**A crystal with the wanted volume per atom among crystals that contain indium**

Using the unnamed code with PBEsol+D3(BJ)-ATM, candidates among 10 crystals that contain indium are calculated one by one until one has a volume per atom of 22.70 Å³, within 0.30 Å³.

Known mean atomic masses of the candidates:

\begin{tabular}{lrr}
\hline
candidate & structure & mean atomic mass (u) \\
\hline
GaIn3SbP3 & R3m & 78.6 \\
GaInS2 & P-6m2 & 62.2 \\
AlGaIn2O6 & P-6m2 & 42.2 \\
Ga3InSbP3 & R3m & 67.3 \\
AlGaIn2S6 & P-6m2 & 51.9 \\
Ga2In2SbP3 & Cmm2 & 73.0 \\
AlGaIn2Se6 & P-6m2 & 80.0 \\
In4SbP3 & P-43m & 84.2 \\
GaInTe2 & P-6m2 & 109.9 \\
InAgSe2 & I-42d & 95.2 \\
\hline
\end{tabular}

Choice of candidate uses a trend from earlier results: among crystals that contain indium, those with a higher mean atomic mass mostly have a larger volume per atom. For In4SbP3, taken first, the volume per atom is 26.78 Å³. The result is above target. Next comes Ga3InSbP3, whose mean atomic mass is lower at 67.3 u, and it gives 22.74 Å³. It meets the target of 22.70 Å³. This is the crystal sought.